Exercise: at which pressure does the mean nearest-neighbour distance of SnPbTeSe (R3m) reach 2.9768 Å, within 0.0030 Å? We answer this with LDA calculations in GPAW 26.7.0. Consider only 0, 1, 2 and 3 GPa, since runs at any other setting are not possible here.

The first run, at 0 GPa, gives 3.0132 Å. The current result is too high. It is known that pressure usually brings the atoms closer together. The search therefore moves to 2 GPa, which gives 2.9780 Å. This lies within the tolerance, and the search ends.